Using PET-OMat-S in UPET 0.3.1, we search for the biaxial strain in the (001) plane at which the volume per atom of Hf2N (rutile) comes to 15.32 Å³, allowing a deviation of 0.03 Å³. The calculations cover only the settings -1, 0, +1 and +2 %.

The search opens with a run at 0 %. It yields 15.52 Å³.

The value so far is too high. Since stretching a crystal usually gives it more volume, the next run moves to −1 %, which gives 15.32 Å³. This meets the target 15.32 Å³ within the tolerance and ends the search after two runs.